**Finding a given formation energy among crystals of three elements**

Task: find which of 14 crystals of three elements has a formation energy of -0.54 eV/atom, within 0.10 eV/atom. Formation energy calculated one candidate at a time with PBE in GPAW. Candidates with their mean nearest-neighbour distance, as calculated before:

```
candidate          mean nearest-neighbour distance (Å)
ZrSiO4 (F-43m)                                  1.6946
LiGa2Pt (Heusler)                               2.6785
TaVS5 (Pm)                                      2.3300
Ta3GeO8 (I-42m)                                 1.9795
Hf2PbC (P6_3/mmc)                               2.5082
Si2GeSb4 (P2_1/m)                               2.6595
Hf6Sn2B (P-62m)                                 2.7627
Hf2TeS3 (Ima2)                                  2.6106
ZrBeSi (P6_3/mmc)                               2.3772
GePb4C3 (P-43m)                                 2.4132
Nb6GaPb (Pm-3)                                  2.6382
Y2InPb5 (I4/mmm)                                3.4106
YTaO4 (P2_1)                                    2.0469
Hf3Si3N8 (Imm2)                                 1.8856
```

Among crystals of three elements, those with a larger mean nearest-neighbour distance have mostly had a higher formation energy in earlier results, so the search uses mean nearest-neighbour distance as a guide.

1. The first candidate, ZrSiO4, gives -2.99 eV/atom.
2. Below target, so larger mean nearest-neighbour distance next: Hf2TeS3, mean nearest-neighbour distance 2.6106 Å, gives -1.37 eV/atom.
3. To bring the result up, Hf6Sn2B is calculated next, with a larger mean nearest-neighbour distance of 2.7627 Å. It gives -0.41 eV/atom.
4. From the last two results, linearly, target at mean nearest-neighbour distance ≈ 2.7421 Å. LiGa2Pt comes closest with 2.6785 Å and gives -0.62 eV/atom.

That meets the target of -0.54 eV/atom, so this crystal is the one looked for. Stopped after four runs.